Target: a mean nearest-neighbour distance of 2.683 Å for Li2Te (antifluorite), within 0.007 Å, reached by adjusting the pressure. Method: PBEsol, in the unnamed plane-wave code. Within this protocol, a run can be made at each of 0, 2, 4 and 6 GPa, and at no setting outside this list.

The first run, at 2 GPa, gives 2.731 Å. So far the result is too high. It is known that pressure usually brings the atoms closer together. The search therefore continues with 6 GPa, and the calculation returns 2.645 Å. The last two runs, joined by a straight line, point to roughly 4.2 GPa. The closest setting that can be used is 4 GPa, and it yields 2.684 Å. The deviation from the target is now within the tolerance. The search therefore ends after three runs.